The search determines the biaxial strain in the (0001) plane at which the in-plane stress of GeTe (R3m) reaches 1.5 GPa to within 0.2 GPa, using r2SCAN calculations in GPAW. The computed data cover only the settings -1.6, -0.8, +0.8 and +1.6 %.

A first calculation at −1.6 % yields −1.6 GPa.

The result is too low, and because more stretching needs more tensile stress, the correction points toward +0.8 %. The run there gives 0.7 GPa.

By a straight line through the two latest runs, the target lies at about +1.63 %, so +1.6 % is next, giving 1.5 GPa.

As this lies within the tolerance, no further runs are needed. The search took three runs.